**Net spin moment per atom of CoPdGe (P4/nmm) as a function of thickness of a film with (100) faces**

This section describes a search for the thickness of a film with (100) faces that brings the net spin moment per atom of CoPdGe (P4/nmm) to 0.25 μB, within a tolerance of 0.01 μB. All runs used optB88-vdW in SIESTA. Before these calculations, the structures were relaxed with a different method, PBEsol. Only the settings 3.6, 5.4, 7.1 and 8.9 Å are accessible in these calculations.

Starting at 8.9 Å, we obtain 0.22 μB.

Because the first run was made at an extreme setting and its value came out too low, the search can move in one direction only. With 7.1 Å, the result is 0.25 μB. This value is close enough to the target of 0.25 μB, and no further runs are needed.